For Al (fcc), the mean nearest-neighbour distance should reach 3.0721 Å, within 0.0300 Å. The share of Al replaced by In needed is found with PET-MAD-S 1.6 in UPET. Calculations are available only at 0, 25, 50, 75 and 100 %.

Starting at 0 %, the value is 2.8243 Å. Too low at the end of the range: the first run leaves only one side to search. Running 25 % next gives 2.9555 Å. A straight line through the last two runs reaches the target at about 47 %. The nearest available setting, 50 %, gives 3.0656 Å. The result is within the tolerance, and no further run is needed.

Below, each run appears in the order in which it was made.

```
share replaced (%)  mean nearest-neighbour distance (Å)
0                                                2.8243
25                                               2.9555
50                                               3.0656
```